# Search among crystals of space group P2/m for a set longitudinal speed of sound

There are 13 crystals of space group P2/m. We need one with a longitudinal speed of sound of 6.039 km/s within 0.200 km/s. Each candidate is run separately with r2SCAN in VASP.

The mean atomic mass of each candidate is already known:

| candidate | mean atomic mass (u) |
|---|---|
| Y2ScAlN4 | 38.22 |
| Y2ScInN4 | 49.20 |
| PtSnO4 | 62.96 |
| YSc2AlN4 | 32.73 |
| Y2ScGaN4 | 43.56 |
| PtSnS4 | 73.67 |
| YSc2InN4 | 43.71 |
| Sc2AlGaN4 | 30.33 |
| YGa2InN4 | 49.90 |
| Sc2AlInN4 | 35.97 |
| LaSc2AlN4 | 38.98 |
| YAl2InN4 | 39.21 |
| BaSrPb4 | 175.62 |

Earlier results for crystals of space group P2/m show that a higher mean atomic mass mostly goes with a lower longitudinal speed of sound. This guides the choice.

The first run is on YAl2InN4. It gives 7.969 km/s. Too high. We choose PtSnO4, with a higher mean atomic mass of 62.96 u. It gives 6.054 km/s. That matches the target of 6.039 km/s. This is the crystal sought.